The task is to find, among 10 crystals of space group P4/mmm, a crystal with a density of states near the Fermi level of 0.40 states/eV per atom, within 0.02 states/eV per atom. Each candidate is calculated in turn with PBEsol in the unnamed plane-wave code. For each candidate, the mean nearest-neighbour distance is known from earlier calculations and appears below.

| candidate | mean nearest-neighbour distance (Å) |
|---|---|
| CuIr2W | 2.644 |
| PtRhIr2 | 2.635 |
| Cu2RuMo | 2.555 |
| ReMoO6 | 1.870 |
| ZrHfSiC | 2.496 |
| SrTa2SnO6 | 2.170 |
| ZnGa2SiO6 | 1.916 |
| Ti6AlInC2 | 2.250 |
| NbMo3 | 2.738 |
| AlCu3 | 2.550 |

We let earlier results for crystals of space group P4/mmm guide the choice. In those, the ones with a larger mean nearest-neighbour distance mostly have a higher density of states near the Fermi level.

We start with Ti6AlInC2, whose density of states near the Fermi level comes out as 0.61 states/eV per atom. That is too high, so the next candidate should have a smaller mean nearest-neighbour distance: SrTa2SnO6, with 2.170 Å. It gives 0.39 states/eV per atom. With this result within the tolerance, we have found our crystal after two runs in total.